From a set of 10 crystals that contain sulfur, a crystal with an effective hole mass of 1.7 mₑ, within 0.1 mₑ, is to be found. For this, AM05 calculations in SIESTA are carried out on one candidate after another. The band gap of each candidate is known from earlier calculations and is listed below.

| candidate | structure | band gap (eV) |
|---|---|---|
| Zn2HgS3 | P3m1 | 0.84 |
| AlGaAu2S4 | I-4 | 0.54 |
| Mg3ZnTe2SeS | Pm | 1.40 |
| Mg3Hg3Se5S | Cm | 0.51 |
| Mg4Te2SeS | C2/m | 0.46 |
| MgSnS3 | Cm | 0.70 |
| Mg3Hg3SeS5 | Cm | 0.84 |
| Al2TeS2 | I4_1md | 2.56 |
| MgCd4HgSeS5 | Cm | 1.17 |
| Li3SbS4 | I-43m | 1.48 |

Among crystals that contain sulfur, earlier results indicate that a larger band gap mostly goes with a larger effective hole mass. The search uses this as a guide.

The first calculation concerns Mg4Te2SeS. Its effective hole mass comes out at 0.3 mₑ.

The result lies below the target. Moving to a larger band gap, the next candidate is Al2TeS2 (2.56 eV), which gives 1.7 mₑ.

The crystal thus meets the target of 1.7 mₑ, and the search concludes.